The question addressed here is what biaxial strain in the (001) plane gives ZnAl2O4 (spinel) a band gap of 3.80 eV, within 0.02 eV. It is answered by a sequence of revPBE calculations in GPAW 26.7.0. The calculations start from structures that had already been relaxed at the PBE level. Calculations are available only at the following settings: -3, -1.5, 0, +1.5 and +3 %.

The first run, at +3 %, gives 3.69 eV.

At the extreme setting used first, the value was too low. This leaves only the settings on one side to be tried. The run at 0 % gives 3.90 eV.

A linear estimate based on the last two results places the target near +1.4 %. The closest setting that can be used is +1.5 %, and it yields 3.79 eV.

This value meets the target of 3.80 eV within the tolerance, which concludes the search.